Selecting from crystals that contain fluorine by band gap

Our task is to find, among 12 crystals that contain fluorine, a crystal with a band gap of 6.69 eV, within 0.30 eV. Each candidate is calculated in turn with PBE, using VASP. We already know the mean atomic mass of all the candidates, and it is given in the following table.

| candidate | mean atomic mass (u) |
|---|---|
| LiMgF3 (Cmcm) | 17.6 |
| ZrNbF6 (Fm-3m) | 37.3 |
| Cs2NaMnF6 (Fm-3m) | 45.8 |
| CsTlF3 (Fm-3m) | 78.9 |
| Na4LiF5 (I4/mmm) | 19.4 |
| Mg2AsF (R3m) | 35.6 |
| K6CrIrF12 (R-3m) | 35.3 |
| CsRbVF6 (F-43m) | 42.6 |
| LaF3 (Pnma) | 49.0 |
| AlGaF6 (R-3) | 26.3 |
| NaBiF4 (R-3m) | 51.3 |
| KLiF2 (P4/mmm) | 21.0 |

Our choice is guided by earlier results for crystals that contain fluorine, in which a higher mean atomic mass mostly went along with a smaller band gap. The search opens with Cs2NaMnF6, whose calculated band gap is 0.00 eV. Since the value is too low, the search turns to a lower mean atomic mass, choosing LiMgF3 (17.6 u). It gives 7.07 eV. A linear estimate from the last two results places the target near a mean atomic mass of 19.1 u. Among those left, Na4LiF5 comes closest with 19.4 u, and the calculation gives 6.10 eV. At this point the search can go no further. The rule we have followed, together with what the calculations have shown, puts the mean atomic mass of the wanted crystal somewhere between 17.6 u and 19.4 u, yet none of the remaining candidates lies there. Of everything computed in the three runs, the value for LiMgF3 came closest, at 7.07 eV.